Search among crystals of space group P3m1 for a crystal with a set elastic constant C33

It is to be found which of 12 crystals of space group P3m1 reaches an elastic constant C33 of 165.6 GPa to within 4.0 GPa. For this, EAM calculations in LAMMPS are run on one candidate at a time. Below, the candidates are listed together with their mean nearest-neighbour distance, known from earlier calculations.

| candidate | mean nearest-neighbour distance (Å) |
|---|---|
| Co3Ni2Pd5 | 2.5783 |
| Al6CoPt3 | 2.5464 |
| CoNiCu2 | 2.5127 |
| AlCo2Cu | 2.5154 |
| TiCu | 2.6814 |
| AlCu7Ag8 | 2.7084 |
| CoCuAu | 2.5886 |
| CoCuPt | 2.5448 |
| CoNiCu3Pt | 2.5228 |
| Fe2Co5Cu3 | 2.5105 |
| TiTaCo | 2.6681 |
| Co5Ag6Au | 2.6358 |

The selection is guided by a trend seen in earlier results for crystals of space group P3m1: where the mean nearest-neighbour distance is larger, the elastic constant C33 is mostly lower.

A first calculation was made for CoCuPt, giving 258.4 GPa. The last result lies above the target, which points to a crystal with a larger mean nearest-neighbour distance. AlCu7Ag8, at 2.7084 Å, produces 166.0 GPa. A value of 166.0 GPa, obtained for AlCu7Ag8, meets the target of 165.6 GPa, so no further candidates were calculated after two runs.